The aim is to find, among 13 crystals of four elements, one with a formation energy of -1.4495 eV/atom to within 0.1000 eV/atom. Candidates are calculated one after another using MACE-MPA-0+D3(BJ) in MACE. Known from earlier calculations, the mean nearest-neighbour distance of the candidates is as follows.

```
candidate    structure  mean nearest-neighbour distance (Å)
ZrTiI2N2          Pmm2                               2.3400
Al6Sb4AsP         C222                               2.5240
Al2GaB2As5        Imm2                               2.2766
SiGe3Sn4O16       Pmm2                               1.8953
ZnCd3Se2S2        Cmm2                               2.4575
YScNb2O8            P2                               1.9706
Ce2CdSnO6           R3                               2.2632
NaLaZr2O6       P4/mmm                               2.2278
Zr2GeSnO8        I-42m                               1.9649
LaScHf2O7           C2                               2.0206
Ca2TiSnO6           R3                               2.0452
Ba3Ti2SnO9        Cmmm                               2.1615
Ti4Ni4Si3Ge      P-43m                               2.3849
```

For crystals of four elements, earlier results indicate that the formation energy is mostly higher where the mean nearest-neighbour distance is larger. This trend guides the choice.

First in line is Ba3Ti2SnO9. Its calculated formation energy is -3.0234 eV/atom.

Because the last result is too low, Ti4Ni4Si3Ge is chosen next for its larger mean nearest-neighbour distance, 2.3849 Å. It yields -0.7239 eV/atom.

Joining the last two results by a straight line gives a mean nearest-neighbour distance of roughly 2.3144 Å for the target. With a mean nearest-neighbour distance of 2.3400 Å, ZrTiI2N2 is the closest of those left, and its result is -1.4641 eV/atom.

With this value inside the tolerance, the search is complete after three runs.